We look for the thickness of a film with (11-20) faces that brings the surface energy of AlWN2 (P3m1) to 1.252 J/m², to within 0.001 J/m², with PBE calculations run in GPAW. You can run the calculation at 4.5, 6, 7.5 and 9 Å, but at no other setting.

The run at 7.5 Å comes first and returns 1.250 J/m². That is too low, and one run does not show which way to go, so a second run follows at 4.5 Å: 1.503 J/m².

The target falls between the values at 4.5 Å and 7.5 Å. The run at 6 Å, between the two, gives 1.252 J/m². The result is close enough to 1.252 J/m², and the search ends here.